# Solution: choosing the pressure that gives InNi2Sb (P2_1) its wanted lattice parameter b

Using MACE-MPA-0 in MACE, runs at several settings of pressure are made until the lattice parameter b of InNi2Sb (P2_1) lies within 0.009 Å of 5.033 Å. The setting must be one of 0, 3, 6, 9 and 12 GPa, as no other runs are possible.

A first calculation at 0 GPa yields 5.241 Å. So far the result is too high, and pressure usually shortens the lattice parameters. This points to 3 GPa as the next setting. It gives 5.175 Å. By a linear estimate from the last two runs, the target lies near 9.5 GPa. The closest setting available, 9 GPa, gives 5.056 Å. Further in the same direction, at 12 GPa, the result is 5.012 Å. Between the neighbouring settings 9 GPa and 12 GPa the result passes the target of 5.033 Å, yet both miss the tolerance. So the search ends without a match. 12 GPa comes closest with 5.012 Å, and a straight line between the two points gives about 10.6 GPa for the target.

All runs described above are listed below in the order in which they were made.

| pressure (GPa) | b (Å) |
|---|---|
| 0 | 5.241 |
| 3 | 5.175 |
| 9 | 5.056 |
| 12 | 5.012 |